**Tuning the distance to the site's neighbours of InS (Pnnm) by share of S replaced by As**

At which share of S replaced by As does the distance to the site's neighbours of InS (Pnnm) reach 2.5624 Å, within 0.0050 Å? We answer this with calculations using PET-OMat-S in UPET 0.3.1. For this question, the set of allowed settings is fixed: 0, 6.25, 12.5 and 25 %.

At 6.25 %, the first run gives 2.6332 Å. The result is too high, and one point does not give a direction. A second run at 12.5 % gives 2.6434 Å. Since the result moved the wrong way, we change direction and run at 0 %. The result is 2.5607 Å. No further runs are needed, because this value is within the tolerance. In total, the search took three runs. Exactly 2.5624 Å would lie at about 0.15 %, by interpolation between the runs.